Which of 10 crystals of two elements has an electronic permittivity of 2.54, within 0.30? We calculate the electronic permittivity with PBE+D3 in Quantum ESPRESSO, one candidate at a time. For the structure relaxation, PBEsol was used, which is not the method behind the values shown here. We start from the band gap of each candidate, which earlier calculations have already provided:

```
candidate	band gap (eV)
BAs (wurtzite)	1.141
SiC (zinc blende)	1.370
BP (wurtzite)	1.000
Si3N4 (P6_3/m)	4.320
SiO2 (rutile)	5.415
KCl (rock salt)	5.266
GaN (wurtzite)	1.964
AgCl (rock salt)	0.902
BN (wurtzite)	5.256
LuF3 (P-3m1)	7.764
```

The choice of candidate is guided by earlier results for crystals of two elements, in which a larger band gap mostly came with a lower electronic permittivity.

For BN, the first candidate, the calculated electronic permittivity is 4.54. Since the result is above the target, we look for a larger band gap. LuF3, at 7.764 eV, gives 2.37. With a result this close to 2.54, this crystal is the answer, found after two runs.